The task is to find, among 9 crystals of space group P6_3mc that contain tellurium, a crystal whose band gap is 1.3 eV, to within 0.1 eV. Each candidate is calculated in turn with HSE06@PBE in GPAW. Before these calculations, the structures had been relaxed with another method, PBE.

The table below gives the known mean atomic mass of each candidate.

| candidate | mean atomic mass (u) |
|---|---|
| MgCd2Te3 | 105 |
| ZnCdTe2 | 108 |
| Mg3Te2Se | 68 |
| MgTe | 76 |
| ZnTe | 96 |
| K6HgTe4 | 86 |
| MgZn3Te4 | 91 |
| Mg3ZnTe4 | 81 |
| ZnCd2Te3 | 112 |

Earlier results for crystals of space group P6_3mc that contain tellurium show that those with a higher mean atomic mass mostly have a smaller band gap, and this guides the choice of candidates.

The search starts with ZnTe, which gives 1.9 eV. This is above the target. A higher mean atomic mass should help. ZnCd2Te3 has a mean atomic mass of 112 u, and its result is 1.3 eV. This matches the target within the tolerance, so this crystal is the one we were looking for.